We ask which of 11 crystals that contain tin has a bulk modulus of 59.98 GPa, within 7.00 GPa, and calculate the bulk modulus one candidate at a time with PET-OMat-S+D3(BJ) in UPET 0.3.1. From earlier calculations, the mean nearest-neighbour distance of each candidate is known:

| candidate | structure | mean nearest-neighbour distance (Å) |
|---|---|---|
| Sn3N4 | I-43d | 2.0690 |
| TiSn2Se3S3 | P3m1 | 2.5804 |
| Sn3Se4S2 | Cm | 2.6584 |
| GeSnSeS3 | P3m1 | 2.5341 |
| K4SnI6 | Pbam | 3.3335 |
| CsRbSn2I6 | P4/mmm | 3.3447 |
| Si7SnC8 | R3m | 1.8905 |
| Ge2Sn2SeS7 | P3m1 | 2.5179 |
| HfSn2S6 | C2/m | 2.5610 |
| SiGeSnN4 | Cm | 1.9036 |
| Cd4SnS6 | Cc | 2.4766 |

Earlier work on crystals that contain tin shows the bulk modulus mostly falling as the mean nearest-neighbour distance rises, so candidates with a larger mean nearest-neighbour distance are expected to have a lower bulk modulus. Sn3Se4S2 comes first and gives 34.88 GPa. Too low. The next candidate, Cd4SnS6, has a smaller mean nearest-neighbour distance (2.4766 Å) and yields 37.08 GPa. The result falls short of the target. We therefore pick SiGeSnN4, whose mean nearest-neighbour distance is smaller at 1.9036 Å, and obtain 220.42 GPa. Too high. The next candidate, Sn3N4, has a larger mean nearest-neighbour distance (2.0690 Å) and yields 70.56 GPa. The search rule, applied to the results so far, puts the mean nearest-neighbour distance of the wanted crystal between 2.0690 Å and 2.4766 Å. No remaining candidate has a mean nearest-neighbour distance in that window, so the screening stops here. The nearest value comes from Sn3N4, with 70.56 GPa.